**Determination of the thickness of a film with (010) faces at which MgZn2O3 (Imm2) attains a given minimum direct gap**

Calculations with PBEsol in VASP are used to determine the thickness of a film with (010) faces at which the minimum direct gap of MgZn2O3 (Imm2) equals 1.51 eV, within 0.03 eV. Calculations can be carried out at the following settings only: 4.8, 9.7, 14.5 and 19.4 Å.

The search is begun at 4.8 Å, where 2.22 eV is found. The first run is made at an extreme setting and yields a value that is too high. The remaining settings all lie on one side of it, so 14.5 Å is chosen next. The result is 1.60 eV. As the previous step was correct in direction but short of the target, the next run is made at 19.4 Å, giving 1.52 eV. This value is accepted, as it lies within the tolerance of the target.